The following question is considered: at which strain along [100] under uniaxial stress is a volume per atom of 13.89 Å³ obtained for MgZnNi (Imma), within 0.01 Å³? It is answered by calculations with PBEsol in VASP. The settings open to calculation are restricted to -2.25, -1.5, -0.75 and 0 %.

The first run, at 0 %, gives 14.04 Å³. Because the current result is too high and stretching a crystal usually gives it more volume, the search proceeds to -1.5 %. The value found there is 13.94 Å³. A straight line drawn through the last two points meets the target at about -2.25 %. The next run is carried out at the nearest available setting, -2.25 %, with the result 13.89 Å³. This value lies within the tolerance of the target, so the search is concluded after three runs.